**Determination of the biaxial strain in the (100) plane at which ZrSnSe4 (Imma) attains a specified density**

Calculations with PBE in VASP are used to establish the biaxial strain in the (100) plane that gives ZrSnSe4 (Imma) a density of 5.11 g/cm³, to within 0.01 g/cm³. The available settings are restricted to -1, 0, +1 and +2 %.

Starting at 0 %, the calculation yields 5.25 g/cm³. A value that is too high has been obtained up to this point. Given that stretching a crystal usually lowers its density, the next run is made at +1 %. The result is 5.17 g/cm³. The last two runs, joined by a straight line, put the target at roughly +1.7 %. The run is made at +2 %, the nearest available setting, and gives 5.10 g/cm³. Agreement with the target within the tolerance is reached, and the search is closed, three runs having been made.